### Searching among films that contain niobium for a target density of states near the Fermi level

Which of these 11 films that contain niobium has a density of states near the Fermi level of 0.243 states/eV per atom, within 0.030 states/eV per atom? To answer that, the candidates were calculated one at a time with PBEsol in GPAW 26.7.0.

From earlier calculations, the mean nearest-neighbour distance of each candidate is already known:

| candidate | crystal structure | film | mean nearest-neighbour distance (Å) |
|---|---|---|---|
| TiNbCu2(100) | P2/m | 9.6 Å | 2.6097 |
| TaNbAl6(010) | C2/m | 3.8 Å | 2.6513 |
| TaNbN(11-20) | P3m1 | 7.7 Å | 2.0835 |
| TaNb2C3(001) | I4/mmm | 13.4 Å | 2.1641 |
| TiNbSi4(010) | P2_1/m | 5.4 Å | 2.4789 |
| Ti3Nb2C5(001) | – | 11 Å, Nb at the surface | 2.0809 |
| TaNbP2(010) | Pmm2 | 8.3 Å | 2.4597 |
| TiNb4AlC2(11-20) | P-6m2 | 4.6 Å | 2.2468 |
| NbSiAs(100) | P4/nmm | 6.9 Å | 2.5581 |
| Nb2C(100) | Pnma | 5.4 Å | 2.1065 |
| ScNbSiGe(010) | Pmc2_1 | 5.2 Å | 2.5330 |

The choice is guided by earlier results for films that contain niobium: in those, a larger mean nearest-neighbour distance mostly came with a higher density of states near the Fermi level.

Starting with ScNbSiGe(010), the calculated density of states near the Fermi level is 0.926 states/eV per atom.

The result is above the target. I therefore moved to a crystal with a smaller mean nearest-neighbour distance, namely Ti3Nb2C5(001) (2.0809 Å), which gives 0.229 states/eV per atom.

This crystal is the answer, since its result is within the tolerance of the target.